The question considered here is which of 12 crystals that contain aluminium has a formation energy of -0.3702 eV/atom, within 0.0300 eV/atom. The formation energy is calculated for one candidate at a time with PBEsol in VASP 6.6.1.

Previous calculations have established the volume per atom of all candidates. The values are collected in the table that follows.

| candidate | structure | volume per atom (Å³) |
|---|---|---|
| Al4In2As5P | Cm | 24.1 |
| AlGa3In2Sb6 | P31m | 30.6 |
| Al3AsP2 | Cm | 21.2 |
| Ti8Al4CN3 | P-3m1 | 13.1 |
| AlGaInP3 | C222_1 | 21.9 |
| Al3In2SbAs4 | Cm | 26.1 |
| AlIn2AsN2 | I-4m2 | 16.8 |
| Al2CoNi | Cm | 11.8 |
| Al3GaS6 | R3 | 17.3 |
| AlGaCu2S4 | I-42m | 18.2 |
| Al4CdCo | Pmma | 16.1 |
| Al3BiAsP | Imm2 | 24.7 |

Earlier results for crystals that contain aluminium show that those with a larger volume per atom mostly have a higher formation energy. This guides the choice of candidates.

For Ti8Al4CN3, the first candidate, the calculation yields -1.1657 eV/atom. Being too low, this result points to a crystal with a larger volume per atom. The choice falls on Al3In2SbAs4 (26.1 Å³), which yields -0.2717 eV/atom. The last two results, joined by a straight line, suggest a volume per atom of about 24.7 Å³. Among the candidates not yet calculated, Al3BiAsP (24.7 Å³) is closest. It gives -0.2296 eV/atom. The outcome for Al3BiAsP departs from what the volume per atom would suggest, moving away from the target. With this in mind, the search is continued. Being too high, this result points to a crystal with a smaller volume per atom. The choice falls on AlGaInP3 (21.9 Å³), which yields -0.3764 eV/atom. The search thus ends with this crystal, whose value matches the target of -0.3702 eV/atom within the tolerance.